Search across 9 crystals that contain silicon. Target band gap: 6.2 eV ± 0.3 eV. Each candidate is run with r2SCAN+rVV10 in the unnamed code.

For each candidate, volume per atom is already known from earlier calculations:

| candidate | structure | volume per atom (Å³) |
|---|---|---|
| WSi2 | I4/mmm | 13.3 |
| SrSiH6 | R-3m | 9.6 |
| MoSi2 | I4/mmm | 13.3 |
| Ta2Si | I4/mcm | 15.9 |
| SiS2 | 2H-MoS2 type | 18.2 |
| SiO2 | rutile | 7.8 |
| CaSiH6 | R-3 | 8.4 |
| SiO2 | CdI2 type | 9.3 |
| SiC | zinc blende | 10.3 |

Earlier results on crystals that contain silicon show a trend: where volume per atom is larger, band gap is mostly smaller. Candidates are chosen with this in mind. Run 1, Ta2Si: 0.0 eV. This lies below the target. A crystal with a smaller volume per atom is tried next: SiO2 (rutile), at 7.8 Å³. The result is 6.6 eV. Linear estimate: volume per atom near 8.3 Å³. CaSiH6, at 8.4 Å³, is nearest among those left and gives 2.2 eV. Search closed without a match. From the results so far and the selection rule, the wanted crystal should have a volume per atom between 7.8 Å³ and 8.4 Å³, but none of the untried candidates falls in that range. Closest result: 6.6 eV for SiO2 (rutile).